The task is to find the share of Sc replaced by In at which the lattice parameter b of CuScO2 (R-3m) reaches 3.27 Å, within 0.01 Å, using MACE-MPA-0+D3(BJ) calculations in MACE 0.3.16. Runs are possible at 0, 33.3, 66.7 and 100 % only, so the answer has to be one of these settings.

Starting at 0 %, the calculation gives 3.23 Å. With the first setting already at the limit of the range and its result too low, every remaining candidate lies on one side. Next in line is 33.3 %, with a result of 3.27 Å. With this value inside the tolerance, the search stops after two runs.